**A search for a set bulk modulus across crystals that contain bismuth**

We calculate the bulk modulus of 14 crystals that contain bismuth one by one with MACE-MPA-0 in MACE until one lands within 4 GPa of 30 GPa.

We already know the mean nearest-neighbour distance of each candidate from earlier calculations, listed here.

```
candidate        structure  mean nearest-neighbour distance (Å)
KLiBi2O6                R3                                 2.18
Ni3Sn3Bi                Cm                                 2.64
TaBiSe2O2             Cmmm                                 2.27
Al2GaBiO6               R3                                 1.96
TiBiO3                 R3m                                 2.05
Li4Fe4BiAs3           P4mm                                 2.52
CuPdSnBi              P3m1                                 2.70
InCu2BiO4             P2/m                                 1.95
ZrZn4Bi2As2         P4/mmm                                 2.73
La4BiSbO4           P4/mmm                                 2.63
Sr4Pd8BiSbAs4P2       I4mm                                 2.70
Hf4BiAsP2            P-6m2                                 2.64
GaInBiP               P3m1                                 2.63
Bi2SbAs5Te6             Pm                                 2.84
```

Among crystals that contain bismuth, those with a larger mean nearest-neighbour distance mostly have a lower bulk modulus, according to earlier results. We use this to choose the next candidate.

The search begins with Li4Fe4BiAs3. Its bulk modulus comes out at 50 GPa.

To bring the value down, we pick a crystal with a larger mean nearest-neighbour distance, CuPdSnBi at 2.70 Å. It gives 74 GPa.

Against expectation, CuPdSnBi shifts the result away from the target. We conclude that mean nearest-neighbour distance alone does not control it and continue. To bring the value down, we pick a crystal with a larger mean nearest-neighbour distance, Bi2SbAs5Te6 at 2.84 Å. It gives 30 GPa.

That value meets the target, which identifies this crystal and ends the search.